At which biaxial strain in the (001) plane does the density of EuB6 (Pm-3m) come to 4.911 g/cm³, within a tolerance of 0.010 g/cm³? To answer this, a series of PET-OMat-S calculations was run in UPET 0.3.1. Calculations are available only at 0, +1, +2 and +3 %, so the answer can be given only in terms of these settings.

At 0 %, the initial run produces 5.002 g/cm³. The value obtained so far is too high, and since stretching a crystal usually lowers its density, the next run was placed at +2 %, which gave 4.819 g/cm³. Drawing a straight line through the two most recent runs places the target at roughly +1.0 %, so the next run is made at the nearest available setting, +1 %, and gives 4.908 g/cm³. Since this agrees with the target of 4.911 g/cm³ within the tolerance, no further runs are needed.